Using SevenNet-0 in SevenNet 0.13.0, I went through 12 crystals that contain bismuth one at a time to find one with a shear modulus of 26 GPa, allowing 2 GPa.

I started from the mean nearest-neighbour distance values that earlier calculations had produced for the candidates:

```
candidate      structure  mean nearest-neighbour distance (Å)
KBiTe2              R-3m                                3.288
TaVBi2O8            P2/c                                1.901
LaAl2BiO6          P-3m1                                1.980
ScAlBi2O6          P-6m2                                2.064
AlFeBi2O6             R3                                2.015
Sr3LaBi2            Immm                                3.424
SrCaBi            I4/mmm                                3.279
YRuBi       half-Heusler                                2.872
CsK3Ag2Bi2            Pm                                3.280
K2NbBiO6          P4/mmm                                2.213
Nb6BiSb             Pm-3                                2.703
GaBi3O6               R3                                2.137
```

For crystals that contain bismuth, a larger mean nearest-neighbour distance had mostly gone with a lower shear modulus in earlier results. I chose candidates with that in mind. I started with TaVBi2O8, which gave 32 GPa. The result was above the target, so the next candidate needed a larger mean nearest-neighbour distance. I chose ScAlBi2O6 (2.064 Å), which gave 40 GPa. The step to ScAlBi2O6 led away from the target, against expectation, so the mean nearest-neighbour distance did not tell the whole story. The search continued. Since the value was too high, I went for K2NbBiO6, with a larger mean nearest-neighbour distance of 2.213 Å. It came out at 79 GPa. The step to K2NbBiO6 led away from the target, against expectation, so the mean nearest-neighbour distance did not tell the whole story. The search continued. Since the value was too high, I went for Sr3LaBi2, with a larger mean nearest-neighbour distance of 3.424 Å. It came out at 9 GPa. A straight line through the last two results put the target at a mean nearest-neighbour distance of about 3.130 Å. Of the crystals left, SrCaBi came nearest (3.279 Å), and it gave 10 GPa. Too low, so I moved to a smaller mean nearest-neighbour distance and tried YRuBi, whose mean nearest-neighbour distance is 2.872 Å. The result was 26 GPa. With this crystal inside the tolerance, the search was complete after six runs.